Which of the crystals of space group Pm has the wanted maximum zone-centre phonon frequency without LO shift

The task is to find, among 15 crystals of space group Pm, a crystal with a maximum zone-centre phonon frequency without LO shift of 384 cm⁻¹. The tolerance is 20 cm⁻¹. The calculations use MACE-MPA-0 in MACE 0.3.16, one candidate at a time. We know the mean atomic mass of each candidate in advance. The table shows these values.

```json
[
  {"candidate": "Al2Co3Ni2Cu3", "mean atomic mass (u)": 54},
  {"candidate": "Fe2PtRhB4", "mean atomic mass (u)": 57},
  {"candidate": "Ti2Mo2CN", "mean atomic mass (u)": 52},
  {"candidate": "Nb3Ni4WSi4", "mean atomic mass (u)": 67},
  {"candidate": "NiIrSiGe", "mean atomic mass (u)": 88},
  {"candidate": "MnCo2Pd5", "mean atomic mass (u)": 88},
  {"candidate": "MnFe2PtB4", "mean atomic mass (u)": 51},
  {"candidate": "Ni2PtRuGe4", "mean atomic mass (u)": 88},
  {"candidate": "CrFeB7C", "mean atomic mass (u)": 20},
  {"candidate": "Ti7CoSi8", "mean atomic mass (u)": 39},
  {"candidate": "Pt3RuSi2Ge2", "mean atomic mass (u)": 111},
  {"candidate": "Pd3PtSiGe3", "mean atomic mass (u)": 95},
  {"candidate": "TiTa2CN2", "mean atomic mass (u)": 75},
  {"candidate": "Sc4AlIn3N8", "mean atomic mass (u)": 41},
  {"candidate": "Cd2Sn2SeS3", "mean atomic mass (u)": 80}
]
```

Within crystals of space group Pm, crystals with a higher mean atomic mass mostly show a lower maximum zone-centre phonon frequency without LO shift. This comes from earlier results. It guides which candidate we try.

The first candidate is Ti7CoSi8. Its maximum zone-centre phonon frequency without LO shift comes out at 408 cm⁻¹. This is above the target. A higher mean atomic mass should help. Sc4AlIn3N8 has a mean atomic mass of 41 u, and its result is 591 cm⁻¹. The result for Sc4AlIn3N8 is further from the target than before. This runs against the rule of thumb. Other factors besides the mean atomic mass play a part. The search continues. Since the result is too high, the next candidate has a higher mean atomic mass. It is Nb3Ni4WSi4, whose mean atomic mass is 67 u. The calculation gives 386 cm⁻¹. This is within the tolerance of the target. This crystal is the one we were looking for.